### Tuning the mean nearest-neighbour distance of SiC (P3m1) by strain along [0001] under uniaxial stress

The task is to find the strain along [0001] under uniaxial stress at which the mean nearest-neighbour distance of SiC (P3m1) reaches 1.887 Å, within 0.001 Å. This is determined by calculations with PBEsol in Quantum ESPRESSO. Permitted settings for the runs: -2, -1, 0, +1 and +2 %.

The first run, at +2 %, gives 1.889 Å.

Given that the present value is too high and that stretching a crystal usually moves its atoms apart, the appropriate next setting is +1 %. It gives 1.887 Å. This meets the target of 1.887 Å within the tolerance, and the search stops here.